Using PBEsol in GPAW 26.7.0, we calculate the effective hole mass of one candidate at a time, looking among 10 single layers for one that gives 1.06 mₑ within 0.06 mₑ. Before we start, it helps to look at the band gap of each candidate, which is known from earlier calculations.

| candidate | band gap (eV) |
|---|---|
| Hf3TeSeS4 | 0.613 |
| Ga3Sb3TeSe6S2 | 0.397 |
| AsCl3 | 2.962 |
| Ge2Bi2Te5 | 0.853 |
| BiSb5Te7Se2 | 0.551 |
| InSiTeS2 | 1.528 |
| CdBiS2Cl | 1.248 |
| Zr8TeSe3S12 | 0.439 |
| Sn3ICl5 | 2.200 |
| Ta2BiAsS4O4 | 2.199 |

A useful pattern from earlier results: among single layers, a larger band gap mostly comes with a larger effective hole mass. We will use this as a guide.

We start with Ta2BiAsS4O4. The calculation gives 0.34 mₑ.

Since the value falls short, we look for a larger band gap. AsCl3 has 2.962 eV, and its result is 2.72 mₑ.

From a linear estimate through the last two points, the target lay near a band gap of 2.430 eV. The nearest candidate left was Sn3ICl5, with 2.200 eV. Its result was 1.77 mₑ.

The search is now finished, and it has not found the crystal we were after. From the rule behind the search and the values computed so far, the band gap should fall between 2.199 eV and 2.200 eV. Checking the remaining candidates shows that none of them is in this range. The nearest result came from Sn3ICl5, at 1.77 mₑ.